Setting the in-plane stress of Fe3PdN (Pm-3m) by means of biaxial strain in the (001) plane

At which biaxial strain in the (001) plane does the in-plane stress of Fe3PdN (Pm-3m) come to -6.49 GPa, within 0.60 GPa? The search answers this with MACE-MPA-0 calculations in MACE 0.3.16. Calculations are available only at -2.4, -1.2, +1.2 and +2.4 %.

At +1.2 %, the first run gives 2.79 GPa. A result that is too high calls for a change of setting. The change is chosen because more stretching needs more tensile stress. -2.4 % is taken next. It yields -6.76 GPa. The target of -6.49 GPa is reached within the tolerance. The search ends after two runs.